## Finding the wanted minimum direct gap among crystals of space group I-42m

Which of 10 crystals of space group I-42m has a minimum direct gap of 2.3 eV, to within 0.1 eV? I answer it with PBEsol in Quantum ESPRESSO, one candidate after another. Earlier calculations give the volume per atom for each candidate, listed below.

```
candidate   volume per atom (Å³)
ZrSn3O8                     11.4
ZrSi2GeO8                    9.6
Ga3AlN4                     11.2
MgZn3Se4                    23.2
ZrTi3O8                     10.1
CaHfAl2O6                    9.7
HfZnAu2S4                   21.7
CaCu2SiTe4                  28.9
ScZn2CuS4                   19.7
K3TaO8                      14.9
```

The choice follows a trend from earlier results for crystals of space group I-42m: a larger volume per atom mostly comes with a smaller minimum direct gap.

The first candidate is ZrSn3O8, with a minimum direct gap of 2.0 eV. Since the result lies below the target, I pick CaHfAl2O6, whose volume per atom is smaller at 9.7 Å³. It gives 3.2 eV. Going by a straight line through the last two results, the target lies near a volume per atom of 11.0 Å³. The closest remaining candidate is Ga3AlN4, at 11.2 Å³, which gives 2.3 eV. This meets the target 2.3 eV within the tolerance, and the search ends with this crystal.